At which strain along [0001] under uniaxial stress does the volume per atom of LiCl (wurtzite) reach 20.84 Å³, within 0.01 Å³? Calculations with PET-OMat-S in UPET 0.3.1 should answer this. The choice is limited to -0.8, 0, +0.8 and +1.6 %. Settings in between can't be run.

The search begins at +1.6 %, with a result of 21.05 Å³.

We are too high at the moment. Since stretching a crystal usually gives it more volume, 0 % is the sensible next step. It comes out at 20.89 Å³.

Going by a straight line through the last two results, the target should be near −0.50 %. At −0.8 %, the nearest setting, we get 20.84 Å³.

That is within the tolerance, so the search stops here.